# Matching a required volume per atom within crystals that contain gallium

This section searches 10 crystals that contain gallium for a volume per atom of 22.919 Å³ ± 0.700 Å³. Calculations use PBE+D3 in Quantum ESPRESSO, one candidate at a time.

Known values of mean atomic mass for all candidates:

| candidate | structure | mean atomic mass (u) |
|---|---|---|
| GaAlAs2 | P3m1 | 61.6 |
| GaAlP2 | P3m1 | 39.7 |
| GaAs | zinc blende | 72.3 |
| GaBSbN | P-6m2 | 54.1 |
| GaIn2P3 | Imm2 | 65.4 |
| Al3Ga2InN6 | P31m | 34.9 |
| GaAlSb2 | P3m1 | 85.1 |
| GaAlN2 | P3m1 | 31.2 |
| GaAlSb2 | P-4m2 | 85.1 |
| AlGaInP3 | P3m1 | 50.7 |

The choice of the next candidate follows a trend seen in earlier results for crystals that contain gallium: a higher mean atomic mass mostly comes with a larger volume per atom.

1. The search starts with GaAlN2, which gives 11.030 Å³.
2. This is too low, so a crystal with a higher mean atomic mass is next: GaIn2P3, with 65.4 u. It gives 23.915 Å³.
3. A straight line through the last two results puts the target at a mean atomic mass of about 62.8 u. Of the candidates left, GaAlAs2 comes nearest, at 61.6 u, and it gives 23.155 Å³.

The result matches 22.919 Å³, so this crystal is the one sought. The search ends after three runs.